The density of BN (zinc blende) as a function of share of N replaced by As: locating a target value

Using MACE-MPA-0+D3(BJ) in MACE, we search for the share of N replaced by As at which the density of BN (zinc blende) equals 4.8 g/cm³, give or take 0.1 g/cm³. Since calculations could be done at 0, 25, 50, 75 and 100 % only, the question must be answered among these values.

We begin at 100 % and obtain 5.2 g/cm³.

The first run used a setting at the end of the available range, and its result was too high. Only settings on one side therefore remain, and the next to try is 50 %, which gives 4.8 g/cm³.

The result is therefore acceptable and no further runs are needed.